Calculations with r2SCAN+rVV10, performed in VASP, are used to find the pressure that brings the lattice parameter a of Ge2PbC (P3m1) to 3.186 Å within 0.003 Å. The settings accessible to the calculations are restricted to 0, 2, 4 and 6 GPa.

Starting at 0 GPa, the calculation yields 3.225 Å. The last value was found to be too high. This points to the side of 2 GPa, because pressure usually shortens the lattice parameters, and a value of 3.204 Å was obtained with that setting. The straight line through the two latest values crosses the target at roughly 3.7 GPa. Accordingly, 4 GPa is chosen as the nearest available setting, and 3.185 Å is obtained. This result meets the target within the tolerance. The search was accordingly concluded, three runs having been made in all.